## Finding a crystal with a set ionisation energy among films with (100) faces

Goal: find among 12 films with (100) faces a crystal whose ionisation energy is 5.25 eV, within 0.09 eV. Each candidate was calculated separately with PBEsol in GPAW. Each candidate's band gap had been calculated earlier. These values are given below.

```json
[
  {"candidate": "CuSbS2(100)", "crystal structure": "Pnma", "film": "15.0 Å", "band gap (eV)": 0.22},
  {"candidate": "HfGeO4(100)", "crystal structure": "I-4m2", "film": "7.7 Å", "band gap (eV)": 2.75},
  {"candidate": "GaInTe5(100)", "crystal structure": "I-4", "film": "7.9 Å", "band gap (eV)": 1.18},
  {"candidate": "GeO2(100)", "crystal structure": "Pbcn", "film": "4.3 Å", "band gap (eV)": 2.05},
  {"candidate": "In2CuAgS4(100)", "crystal structure": "I-4", "film": "5.6 Å", "band gap (eV)": 0.87},
  {"candidate": "SiGe(100)", "crystal structure": "I-4m2", "film": "7.9 Å, H-capped", "band gap (eV)": 1.03},
  {"candidate": "MgGeO3(100)", "crystal structure": "–", "film": "11 Å, O at the surface", "band gap (eV)": 2.04},
  {"candidate": "Al4N3F3(100)", "crystal structure": "C2", "film": "4.1 Å", "band gap (eV)": 0.49},
  {"candidate": "Pb6TeSe2S3(100)", "crystal structure": "C2/m", "film": "19.2 Å", "band gap (eV)": 0.15},
  {"candidate": "AlBN2(100)", "crystal structure": "Pmn2_1", "film": "4.2 Å", "band gap (eV)": 2.23},
  {"candidate": "GaIn2As3(100)", "crystal structure": "I-4m2", "film": "8.4 Å", "band gap (eV)": 0.83},
  {"candidate": "GaInS3(100)", "crystal structure": "C2/m", "film": "8.0 Å", "band gap (eV)": 1.48}
]
```

The choice followed earlier results for films with (100) faces, in which a larger band gap was mostly accompanied by a higher ionisation energy. The first candidate was Al4N3F3(100), and its ionisation energy came out as 4.45 eV. Too low. The next candidate, SiGe(100), had a larger band gap of 1.03 eV and came out at 4.53 eV. Since the result was too low, we chose GaInS3(100), with a larger band gap (1.48 eV). Its result was 6.77 eV. Following a straight line through the last two points, we aimed for a band gap of about 1.17 eV. The nearest remaining crystal, GaInTe5(100) at 1.18 eV, gave 5.32 eV. This crystal met 5.25 eV, which ended the search after four runs.